I wanted to know at which biaxial strain in the (001) plane the band gap of AlGa2As3 (I-4m2) would come to 0.614 eV, within 0.020 eV. This was worked out with PBEsol calculations in GPAW. For the geometry, structures that had previously been relaxed with PBE were used. We were able to run the calculations at 0, +1, +2 and +3 % and at no other settings.

A first run was made at +1 %. It gave 0.467 eV.

The value was below the target. Since one run could not show the direction, a second run was made at +2 %, which gave 0.323 eV.

A linear estimate based on the last two runs gave about 0.0 %. The run at the nearest available setting, 0 %, gave 0.604 eV.

This met the target of 0.614 eV within the tolerance, so the search was complete.